The aim is to find, among 16 films with (010) faces, one whose electron affinity is 5.2 eV within 0.1 eV. Candidates are done one at a time, with PBEsol in VASP 6.6.1. Earlier calculations provide the band gap of every candidate. The table shows them.

| candidate | crystal structure | film | band gap (eV) |
|---|---|---|---|
| Ga2InP3(010) | Imm2 | 5.9 Å | 0.155 |
| OsSbSe(010) | P2_1/c | 6.3 Å | 0.202 |
| AlAuS3(010) | Cc | 22.5 Å | 0.272 |
| Si7C(010) | Cm | 3.6 Å | 0.689 |
| Cd3HgTe4(010) | Cm | 9.2 Å | 1.372 |
| CsInSe3(010) | P2_1/c | 11.8 Å | 1.605 |
| AlGaSe3(010) | Cm | 7.6 Å | 0.961 |
| Sc5Al5In10As4N16(010) | – | 8 Å, As at the surface | 1.048 |
| MgZnO2(010) | Cm | 4.9 Å | 2.135 |
| Al4SbAs2P(010) | Cm | 10.2 Å | 0.592 |
| MgZnCdO3(010) | Cm | 6.6 Å | 1.437 |
| ScGa2InN4(010) | – | 12 Å, Sc at the surface | 1.017 |
| In2SiSnO7(010) | Cm | 4.4 Å | 1.750 |
| Cd4Te2SeS(010) | Cm | 4.4 Å | 1.999 |
| In4N3Cl3(010) | Cm | 7.6 Å | 0.238 |
| Li2TaNbO6(010) | Amm2 | 13.1 Å | 3.376 |

The candidates are films with (010) faces. In earlier results for such crystals, a larger band gap mostly went with a smaller electron affinity. This rule guides the search. First comes In2SiSnO7(010), with an electron affinity of 4.6 eV. Since this falls short of the target, the search moves to a smaller band gap. ScGa2InN4(010) has 1.017 eV and gives 2.5 eV. This is a step away from the target, contrary to the rule of thumb. The band gap of ScGa2InN4(010) did not predict it well. The search continues. Since we are below the target, we choose a crystal with a smaller band gap. Ga2InP3(010), at 0.155 eV, gives 5.2 eV. This crystal meets the target of 5.2 eV. The search stops here.